## Finding the biaxial strain in the (001) plane that gives Ba2SrTi3O9 (Cm) a chosen density

For Ba2SrTi3O9 (Cm), the aim is a density of 5.600 g/cm³, within 0.009 g/cm³. The biaxial strain in the (001) plane is varied, and each setting is calculated with MACE-MPA-0+D3(BJ) in MACE. No settings other than -1, -0.5, 0, +0.5 and +1 % can be run.

At −0.5 %, the first calculation gives 5.688 g/cm³. So far the value is too high. The relevant fact is that stretching a crystal usually lowers its density. Accordingly, 0 % is tried next. Its result is 5.642 g/cm³.

A linear estimate based on the two most recent runs gives about +0.46 %. The nearest setting available is +0.5 %, and the result there is 5.596 g/cm³. With this value the target is reached within the tolerance. The search is complete.